A target effective hole mass for CaC2 (I4/mmm): search over the biaxial strain in the (001) plane

The task is set for CaC2 (I4/mmm). At which biaxial strain in the (001) plane does its effective hole mass come to 2.47 mₑ, within 0.03 mₑ? Calculations with optB88-vdW in CP2K are used to answer this. No settings other than 0, +1.5, +3 and +4.5 % can be used for the runs.

The search is started at 0 %. The result is 2.85 mₑ. Too high a value was returned by the first run. That run had been made at an extreme setting. For this reason the remaining candidates all lie on one side, and +3 % is taken next. The result is 2.45 mₑ.

The tolerance is met, so no further runs are needed. For exactly 2.47 mₑ, about +2.85 % would be needed. This is found by interpolation between the runs.